Screening crystals of three elements by transverse speed of sound

The question is which of 10 crystals of three elements reaches a transverse speed of sound of 1.364 km/s, to within 0.090 km/s. Each candidate is calculated separately with r2SCAN+D3(BJ), using GPAW.

Before choosing, we collect what is already known. Earlier calculations provide the volume per atom for each candidate:

| candidate | structure | volume per atom (Å³) |
|---|---|---|
| CsPbI3 | cubic perovskite | 49.7 |
| CdZnS2 | P-4m2 | 21.9 |
| Li3BrCl2 | I4/mmm | 17.6 |
| Na4H3F | Pm-3m | 12.9 |
| AlGa2P3 | I-4m2 | 20.3 |
| Na2HF | P4/mmm | 12.5 |
| LiPSe2 | C2/m | 20.8 |
| K3NaH4 | Pm-3m | 19.9 |
| HgCdTe2 | P3m1 | 34.7 |
| LiInS2 | I-42d | 22.4 |

For crystals of three elements, earlier results give a useful rule: when the volume per atom is larger, the transverse speed of sound is mostly lower. The choice below follows this rule. The first candidate is LiInS2. Its transverse speed of sound comes out as 2.262 km/s. The result is above the target. The next choice is a crystal with a larger volume per atom: HgCdTe2, at 34.7 Å³. It gives 1.407 km/s. No further crystals need to be checked, because this result is within the tolerance. This crystal is the one that was looked for.